The question is which of 11 crystals that contain nitrogen has an elastic constant C12 of 21.73 GPa, within 4.00 GPa. The elastic constant C12 is calculated with r2SCAN+rVV10 in VASP 6.6.1, one candidate at a time.

The candidates and their mean nearest-neighbour distance, as known from earlier calculations, are set out below.

```
candidate,structure,mean nearest-neighbour distance (Å)
Ca3PN,Pm-3m,2.54
GaIn3N4,P-43m,2.04
AlN,P-6m2,1.81
VN,rock salt,2.05
In4AsN3,P-43m,2.25
GaInN2,R-3m,2.19
GeSnN2,R-3m,2.29
InN,zinc blende,2.16
TiN,rock salt,2.12
ScGaN2,R-3m,2.17
Ga3P2N,P3m1,2.15
```

The choice was guided by earlier results for crystals that contain nitrogen, in which a larger mean nearest-neighbour distance usually accompanied a lower elastic constant C12.

Starting with AlN, the calculation gives an elastic constant C12 of 296.96 GPa. This is too high, so a crystal with a larger mean nearest-neighbour distance is taken next: Ca3PN, with a mean nearest-neighbour distance of 2.54 Å. It gives 20.40 GPa. This crystal is therefore the one that was sought, and the search ended there.